Tuning the minimum direct gap of YTaSi2O8 (I-4m2) by strain along [100] under uniaxial stress

The target is a minimum direct gap of 3.991 eV for YTaSi2O8 (I-4m2), with a tolerance of 0.008 eV. The setting varied is the strain along [100] under uniaxial stress. Each run uses r2SCAN in VASP 6.6.1. Before these calculations, all structures had been relaxed with PBE. Only the settings -2, -1, 0, +1 and +2 % were available for the runs.

We begin at 0 %. The result is 3.907 eV. The value falls short of the target. A second run at +2 % is needed to find the direction. It yields 3.827 eV. A linear estimate from the last two points puts the target near -2.1 %. We run at -2 %, the closest setting available. The result is 3.992 eV. The result is within the tolerance. No further runs are needed.

The runs described above are summarised here in the order in which they were performed.

```
strain (%)  minimum direct gap (eV)
0                             3.907
2                             3.827
-2                            3.992
```